Using rev-vdW-DF2 in Quantum ESPRESSO, candidates from 11 crystals that contain sulfur are calculated in turn to find an effective electron mass of 0.546 mₑ, within 0.060 mₑ. Minimum direct gap of each candidate, from earlier calculations:

```
candidate            minimum direct gap (eV)
Mg2Sc2Te2S3 (P-3m1)                    1.728
Ge4Se3S (P2_1)                         0.994
PtSn2SeS5 (P3m1)                       1.177
ZrSO (P3m1)                            2.070
CdPbSeS (R3m)                          1.228
GePbS2 (Pmc2_1)                        1.262
SbSI (Pnma)                            1.631
WMo2Se2S4 (P3m1)                       0.951
ZrSeS (C2/m)                           0.603
MgIn2S4 (P6_3mc)                       0.539
SiPbS2F2 (Pmn2_1)                      2.166
```

For crystals that contain sulfur, earlier calculations found a larger effective electron mass mostly where the minimum direct gap is larger. The next candidate is picked on that basis.

The search begins with MgIn2S4, whose effective electron mass is 0.146 mₑ. That is below the target, so the next candidate should have a larger minimum direct gap: WMo2Se2S4, whose minimum direct gap is 0.951 eV. It gives 0.654 mₑ. That is too high, so the next candidate should have a smaller minimum direct gap: ZrSeS, with 0.603 eV, which gives 0.547 mₑ. Close enough to 0.546 mₑ, so this crystal is the one looked for.